## Locating the strain along [001] under uniaxial stress at which SiGe (zinc blende) reaches a set band gap

For SiGe (zinc blende), which strain along [001] under uniaxial stress brings the band gap to 0.80 eV, within 0.01 eV? Each trial is an MS2 calculation in GPAW. The available settings are 0, +1.2, +2.4 and +3.6 %. There are no runs at any other setting.

The first calculation, at 0 %, yields 0.96 eV. We started at one end of the settings and landed too high. So the search continues on the only side left, with +2.4 %, giving 0.80 eV. This lies within the tolerance of the target, and the search is done.